**Setting the in-plane stress of Zn2CdS3 (P3m1) by biaxial strain in the (0001) plane**

For Zn2CdS3 (P3m1), we look for the biaxial strain in the (0001) plane that brings the in-plane stress to -2.36 GPa, to within 0.30 GPa, using PBE calculations in CP2K 2026.2. The available settings are limited to -2.4, -1.2, +1.2 and +2.4 %.

First up is +1.2 %, giving 1.38 GPa. The current value is too high. It is known that more stretching needs more tensile stress, so -1.2 % is the sensible next setting. It gives -1.51 GPa. Using a straight line through the two latest runs, the estimate is about -1.9 %. The nearest setting available is -2.4 %. Result: -3.06 GPa. No setting hits the target. -2.4 % and -1.2 % are neighbouring settings whose results bracket -2.36 GPa, but neither is within tolerance. The closer one is -2.4 %, at -3.06 GPa, and a straight line between the two results crosses -2.36 GPa at about -1.9 %.